### Finding the pressure that gives YVSe2O2 (P-4m2) a chosen density

Our question: at what pressure does the density of YVSe2O2 (P-4m2) reach 4.841 g/cm³, within 0.030 g/cm³? We answer it with PBE calculations in Quantum ESPRESSO. We can only run the calculation at a fixed set of settings. These are 0, 1.5, 3 and 6 GPa.

Our starting point is 6 GPa. There the value is 5.084 g/cm³.

Physics tells us that pressure raises the density. The value is too high, so we step to 1.5 GPa. The result is 4.681 g/cm³.

A linear estimate from the last two runs puts the target near 3.3 GPa. We take the closest setting we have, 3 GPa. The result is 4.841 g/cm³.

That is within the tolerance, so the search ends.

The runs above are summarised below. Read the table from top to bottom to follow the order of work.

| pressure (GPa) | density (g/cm³) |
|---|---|
| 6 | 5.084 |
| 1.5 | 4.681 |
| 3 | 4.841 |